# Adjusting the biaxial strain in the (0001) plane to set the density of Sc2Ta2Al3 (P6/mmm)

This section describes a search: at which biaxial strain in the (0001) plane does the density of Sc2Ta2Al3 (P6/mmm) come to 6.94 g/cm³, within 0.01 g/cm³? The calculations were done with PET-OMat-S, using UPET. We can run the calculation at -1, -0.5, 0, +0.5 and +1 %, and at no other setting.

A first run at 0 % yields 6.88 g/cm³. The result so far is too low, and stretching a crystal usually lowers its density. On that basis the search continues with -1 %, which returns 7.00 g/cm³. Drawing a straight line through the last two results, we expect the target at about -0.50 %. The nearest setting we can use is -0.5 %, and it gives 6.94 g/cm³. Since this is within the tolerance, we stop here.